## On the choice of pressure that gives NaLiMg2F6 (Amm2) a desired band gap

This section follows a search for the pressure that gives NaLiMg2F6 (Amm2) a band gap of 7.654 eV, within 0.040 eV, the band gap being calculated with PBEsol in VASP. Only the settings 0, 2.5, 5 and 10 GPa are open to calculation, which means that the value in question has to be located within this fixed set.

A first calculation at 2.5 GPa yields 7.123 eV.

Being too low, this calls for a change of setting, but its direction cannot be told from one run. A second run at 5 GPa gives 7.309 eV.

A straight line through the last two runs reaches the target at about 9.6 GPa. The nearest available setting is 10 GPa, which gives 7.634 eV.

This meets the target 7.654 eV within the tolerance, which concludes the search after three runs.

All of these calculations are gathered in the table that follows, in the order in which they were performed.

```
pressure (GPa)  band gap (eV)
2.5                     7.123
5                       7.309
10                      7.634
```